A hunt through crystals of two elements for a given maximum zone-centre phonon frequency without LO shift

Among 12 crystals of two elements, we search for one with a maximum zone-centre phonon frequency without LO shift of 845 cm⁻¹, within 40 cm⁻¹, calculating each candidate in turn with HSE06 in the unnamed code.

Each candidate's volume per atom comes from earlier calculations and appears in the table below.

| candidate | structure | volume per atom (Å³) |
|---|---|---|
| In5Ag | P4/mmm | 24.79 |
| CdP2 | Pna2_1 | 23.46 |
| NiGe | Pnma | 13.17 |
| Mn2B | I4/mcm | 8.35 |
| Al7Ag | Cmmm | 16.53 |
| MoO2 | P4_2/mnm | 11.28 |
| Au4W | I4/m | 16.93 |
| Al3Pt5 | Cmmm | 14.49 |
| SiO2 | Pa-3 | 7.24 |
| HfO2 | Pca2_1 | 11.14 |
| WO3 | P4/ncc | 13.71 |
| BN | wurtzite | 5.83 |

In earlier results for crystals of two elements, candidates whose volume per atom is larger mostly have a maximum zone-centre phonon frequency without LO shift that is lower. This guides which one the search tries.

First up is Au4W, yielding 151 cm⁻¹.

Since the value lies below the target, we choose SiO2 for its smaller volume per atom, 7.24 Å³. Its result is 843 cm⁻¹.

This crystal fits the target, and the search finishes after two runs.